The task is to set the strain along [0001] under uniaxial stress so that the uniaxial stress of B5As2P3 (R3m) is -5.082 GPa, give or take 1.000 GPa. We use GFN1-xTB calculations in tblite 0.8.0. The runs are limited to -3, -1.5, +1.5 and +3 %.

At -3 %, the first run gives -11.227 GPa.
The value so far is too low. We know that more stretching needs more tensile stress. So the next run used +1.5 %. It gave 5.120 GPa.
From the last two runs, a straight line puts the target near -1.3 %. We use -1.5 %, which is nearest. This gives -5.460 GPa.
This result is within the tolerance. The search took three runs in total.

Every run from the steps above appears in the table below, with the first run at the top.

| strain (%) | uniaxial stress (GPa) |
|---|---|
| -3 | -11.227 |
| 1.5 | 5.120 |
| -1.5 | -5.460 |